### Finding the biaxial strain in the (0001) plane that gives Li2TaNbO6 (R-3) a chosen in-plane stress

Runs in MACE with MACE-MPA-0 are used to find the biaxial strain in the (0001) plane at which the in-plane stress of Li2TaNbO6 (R-3) comes to 5.08 GPa, to within 0.60 GPa. No setting other than -2.4, -1.2, +1.2 and +2.4 % can be run.

Starting at -1.2 %, the value comes out at -3.11 GPa. The value so far is too low. Since more stretching needs more tensile stress, the next setting is +1.2 %, on the side this points to. It gives 2.88 GPa. A straight line through the two latest points meets the target at roughly +2.1 %. Next is +2.4 %, the nearest available, giving 5.47 GPa. This lies close enough to the target of 5.08 GPa, and the search stops after three runs.